This entry determines the biaxial strain in its plane at which the electron affinity of ZrHfS4 (single layer) reaches 5.16 eV, within 0.01 eV, using PBEsol calculations in VASP. The data cover the settings 0, +1.5, +3 and +6 % and no others.

The search begins at +1.5 %, with a result of 5.22 eV.

Too high, and with only one point the trend is unknown. A run at +6 % gives 5.03 eV.

The last two runs, joined by a straight line, point to roughly +2.9 %. +3 % is the closest setting available and yields 5.16 eV.

Here the result is close enough to 5.16 eV to fall within the tolerance, which ends the search.